### ZnTe (P6_422): finding the biaxial strain in the (11-20) plane that gives the wanted density

The question here is which biaxial strain in the (11-20) plane gives ZnTe (P6_422) a density of 6.638 g/cm³, within 0.010 g/cm³. I calculated it with PBEsol in VASP. The only settings available for runs are -3.6, -2.4, -1.2 and 0 %.

Starting at -2.4 %, I get 6.548 g/cm³.
The result so far is too low. Since stretching a crystal usually lowers its density, I moved to -3.6 %, which gives 6.635 g/cm³.
The target of 6.638 g/cm³ is met within the tolerance, and the search stops.